I search for the biaxial strain in the (001) plane that brings the minimum direct gap of Ge4TeSeS2 (Pm) to 1.15 eV ± 0.01 eV, calculating with HSE06@PBE in GPAW 26.7.0. All calculations start from structures relaxed with rev-vdW-DF2. Available settings: -1, 0, +1 and +2 %. Calculations at other settings are not possible.

I start at 0 % and obtain 1.24 eV. The value is above the target. To find the direction, I run a second point at +2 %, which gives 1.30 eV.

The last step went the wrong way, so I try -1 %, on the other side. It gives 1.16 eV. The value is close enough to 1.15 eV, so I end the search after three runs.